**Finding the biaxial strain in the (10-10) plane that gives ZrTi4N5 (R-3m) a chosen volume per atom**

For ZrTi4N5 (R-3m), the volume per atom should reach 10.21 Å³, give or take 0.02 Å³. The setting varied is the biaxial strain in the (10-10) plane, and each run uses PBE in VASP 6.6.1. Runs are available only at the following settings: -0.8, 0, +0.8 and +1.6 %.

The first calculation is done at −0.8 % and comes out at 9.99 Å³.

So far the result is too low. It is known that stretching a crystal usually gives it more volume, which points the search toward +0.8 %. That run gives 10.21 Å³.

That is within the tolerance of the target, so the search ends after two runs in total.